The search seeks, among 13 crystals of space group P-31m, one with a longitudinal speed of sound of 6.54 km/s to within 0.10 km/s, calculating each candidate in turn with PET-OMat-S in UPET.

The candidates, with their known mean atomic mass:

| candidate | mean atomic mass (u) |
|---|---|
| MnAs2O6 | 33 |
| Ti2N | 37 |
| Ni2Cu7 | 62 |
| Pd2Pt7 | 175 |
| PbAs2O6 | 50 |
| FeCo8Ni3 | 59 |
| CdAs2O6 | 40 |
| Al2MoO6 | 27 |
| Na2VF6 | 23 |
| CaRh2O6 | 38 |
| Pd2Ir7 | 173 |
| Al6CoNi2 | 38 |
| CaIr2O6 | 58 |

Candidates are selected according to a trend among crystals of space group P-31m: earlier results show that a higher mean atomic mass mostly goes with a lower longitudinal speed of sound.

The first candidate, FeCo8Ni3, gives a longitudinal speed of sound of 5.60 km/s.

To raise the result, Al2MoO6, with a lower mean atomic mass of 27 u, is calculated next: 9.61 km/s.

From the last two results, a linear estimate gives a mean atomic mass of about 51 u. The closest candidate left is PbAs2O6 (50 u), which gives 5.46 km/s.

The last two results, joined by a straight line, point to a mean atomic mass near 44 u. Among those left, CdAs2O6 at 40 u is closest, and it gives 6.03 km/s.

A straight line through the last two results puts the target at a mean atomic mass of about 31 u. Of those left, MnAs2O6 comes nearest (33 u) and gives 6.56 km/s.

This meets the target of 6.54 km/s within the tolerance, so the crystal is the one looked for.